In this part we want to find the biaxial strain in the (001) plane at which the density of Ta2O5 (Cmmm) reaches 7.286 g/cm³, within 0.020 g/cm³. To answer this we ran calculations with PBE in CP2K 2026.2. Only the settings 0, +0.75, +1.5 and +2.25 % were possible for the runs.

The run at 0 % comes out at 7.585 g/cm³.
So far the value is too high. We know that stretching a crystal usually lowers its density, so the next step was +0.75 %, which gave 7.478 g/cm³.
A straight line through the last two runs reaches the target at about +2.10 %. The nearest setting we can use is +2.25 %, and it gives 7.272 g/cm³.
That lies within the tolerance of the target, so no more runs are needed.